## Films with (10-10) faces that contain tellurium: locating a target ionisation energy

Calculations with PBEsol in Quantum ESPRESSO, done one candidate at a time, are used to find which of 9 films with (10-10) faces that contain tellurium has an ionisation energy of 5.258 eV within 0.030 eV. Each candidate's band gap, taken from earlier calculations, is shown in the following table.

\begin{tabular}{lrrr}
\hline
candidate & crystal structure & film & band gap (eV) \\
\hline
Zn4TeSe3(10-10) & – & 14 Å, Te at the surface & 0.99 \\
MgTe(10-10) & wurtzite & 4.0 Å & 2.88 \\
Cd3TeSe2(10-10) & P6\_3mc & 7.6 Å & 1.06 \\
CdTe(10-10) & – & 12 Å, Te at the surface & 1.22 \\
Cd3Te2S(10-10) & – & 12 Å, S at the surface & 1.00 \\
Cd4TeSe3(10-10) & – & 15 Å, Te at the surface & 0.57 \\
MgZnCdTe3(10-10) & P6\_3mc & 11.6 Å & 1.55 \\
Cd3Te2Se(10-10) & – & 12 Å, Se at the surface & 1.12 \\
ZnTe(10-10) & P6\_422 & 6.2 Å & 0.93 \\
\hline
\end{tabular}

Within films with (10-10) faces that contain tellurium, earlier results link a larger band gap to a higher ionisation energy in most cases, which guides the choice of candidates.

1. MgTe(10-10) comes first. Its ionisation energy is 5.844 eV.
2. Since the result exceeds the target, MgZnCdTe3(10-10) follows, its band gap being smaller at 1.55 eV. The result is 5.321 eV.
3. From a linear estimate the target lies near a band gap of 1.39 eV. Among the candidates left, CdTe(10-10) at 1.22 eV is closest. It returns 5.266 eV.

With this result, the crystal sought has been found, and the search stops after three runs.